The biaxial strain in the (0001) plane at which the band gap of ZnSiN2 (R-3m) attains 3.576 eV, to within 0.020 eV, is to be determined. For this purpose, calculations are carried out with HSE06@PBE using GPAW. Relaxation of the crystal structures had been carried out with PBE before the present calculations were made. The settings open to calculation are restricted to -3, -2, -1 and 0 %.

The starting point is -2 %, for which 3.737 eV is found. This value is too high. Since a single run does not show in which direction to proceed, a second run is made at -3 %. It gives 3.881 eV. A straight line drawn through the last two points meets the target at about -0.9 %. The next run is carried out at the nearest available setting, -1 %, with the result 3.584 eV. Since this falls within the tolerance, the search is complete, three runs having been made.